### Target Poisson's ratio of Ni (fcc): determination of the required share of Ni replaced by Pd

The share of Ni replaced by Pd at which the Poisson's ratio of Ni (fcc) reaches 0.3835 within 0.0050 is sought. It is determined by PBEsol calculations with the unnamed code. Only 0, 25, 50, 75 and 100 % are supported as settings for new runs.

At 25 %, a value of 0.3052 is obtained. This is too low, and the direction is not yet known, so a second run is made at 75 %. It gives 0.3475. The direction was right, but the change was too small. At 100 %, further on, 0.3848 is obtained. This is within the tolerance, and the search ends. Interpolating between the runs, a value of exactly 0.3835 is expected at about 99.1 %.